We look for the pressure at which PtReS4 (P2/m) has a density of 8.334 g/cm³, within 0.030 g/cm³, and run rev-vdW-DF2 calculations in VASP to find it. Only 0, 1, 2 and 4 GPa are available as settings for the runs.

Our first run uses 0 GPa and returns 7.819 g/cm³. With the value too low, we turn to 1 GPa, because pressure raises the density. This run gives 7.986 g/cm³. The linear estimate from the last two runs points to about 3.1 GPa, so we run the nearest setting, 4 GPa, and get 8.354 g/cm³. With 8.354 g/cm³ at 4 GPa, the search ends after three runs.